## Finding a crystal with a chosen maximum zone-centre phonon frequency without LO shift among crystals of the NiAs type

The task is to find, among 15 crystals of the NiAs type, a crystal whose maximum zone-centre phonon frequency without LO shift is 784.7 cm⁻¹ within 20.0 cm⁻¹. The calculations use PET-MAD-S 1.6 in UPET. They are done one candidate at a time.

Earlier calculations give the volume per atom of each candidate. The table lists these values.

| candidate | volume per atom (Å³) |
|---|---|
| TaN | 10.62 |
| PtSb | 20.91 |
| GaSn | 24.10 |
| AlN | 8.38 |
| TiAs | 17.69 |
| MoN | 10.03 |
| PdSn | 20.22 |
| NiAs | 14.03 |
| CuSn | 18.76 |
| SnPb | 32.50 |
| NiSb | 17.08 |
| CuBi | 21.21 |
| NbTe | 21.57 |
| NbSe | 17.61 |
| RhSn | 19.01 |

We know something from earlier results. In crystals of the NiAs type, the maximum zone-centre phonon frequency without LO shift is mostly lower when the volume per atom is larger. The search uses this.

1. The first candidate is TiAs. Its maximum zone-centre phonon frequency without LO shift comes out as 266.9 cm⁻¹.
2. We are below the target. We pick a crystal with a smaller volume per atom. That is AlN, with 8.38 Å³, and it gives 780.5 cm⁻¹.

That crystal meets the target of 784.7 cm⁻¹. The search ends after two runs.